# Search for a target band gap among crystals that contain aluminium

Calculations with HSE06 in the unnamed plane-wave code, made for one candidate at a time, are used to identify which of 12 crystals that contain aluminium has a band gap of 6.11 eV, within 0.20 eV. For all candidates, the mean atomic mass is known already, as listed here.

| candidate | mean atomic mass (u) |
|---|---|
| Al2O3 (R3m) | 20.39 |
| GaAlAs2 (R3m) | 61.64 |
| AlN (wurtzite) | 20.49 |
| TiAl3 (I4/mmm) | 32.20 |
| LaAlO3 (R-3c) | 42.78 |
| AlP (zinc blende) | 28.98 |
| Al2GaP3 (Imm2) | 36.10 |
| AlSb (zinc blende) | 74.37 |
| Al2InAs3 (Imm2) | 65.59 |
| LaAlO3 (cubic perovskite) | 42.78 |
| AlP (wurtzite) | 28.98 |
| ZnAl2O4 (spinel) | 26.19 |

Previous results show a trend within crystals that contain aluminium: a higher mean atomic mass mostly goes with a smaller band gap. The search uses this to choose.

For the first candidate, AlP (wurtzite), the band gap comes out as 2.66 eV. Since the result falls short of the target, the next candidate is Al2O3, with a lower mean atomic mass of 20.39 u. Its result is 6.06 eV. This crystal is therefore the one sought, and the search ends.